For FeCoNiPt (Pmmm), the pressure is varied until the change in volume per atom comes to -0.75 % within 0.10 %. Method: PBE, program: GPAW. The available settings are limited to 1.5, 3, 4.5 and 6 GPa.

Run 1, at 4.5 GPa: -2.07 %.

This is too low. The direction is not known from one run, so a second run is made at 1.5 GPa. It gives -0.72 %.

This is within the tolerance, and the search ends.